## Matching a target minimum direct gap across crystals of space group P2_1/c

This page follows a search among 11 crystals of space group P2_1/c for a minimum direct gap of 3.23 eV, within 0.08 eV. Each candidate gets its own PBE calculation in CP2K 2026.2.

The table lists the mean atomic mass of each candidate, which is already known.

```
candidate  mean atomic mass (u)
ZrS2                       51.8
LuScAl2O6                  37.0
GeSnN2                     54.8
IrAs2                     114.0
HfSnS4                     70.9
Pb2O3                      92.5
Sn2O3                      57.1
TaNO                       70.3
YScAl2O6                   28.4
Ge2O3                      38.7
K3GaS3                     40.5
```

Among crystals of space group P2_1/c, a higher mean atomic mass mostly goes with a smaller minimum direct gap, according to earlier results. This guides which candidate we try. For TaNO, the first candidate, we get 2.20 eV. Since the value is too low, we try K3GaS3, which has a lower mean atomic mass (40.5 u). It gives 2.72 eV. Too low, so we pick YScAl2O6, with a lower mean atomic mass of 28.4 u, and get 3.28 eV. The search therefore ends with this crystal as the one we are looking for.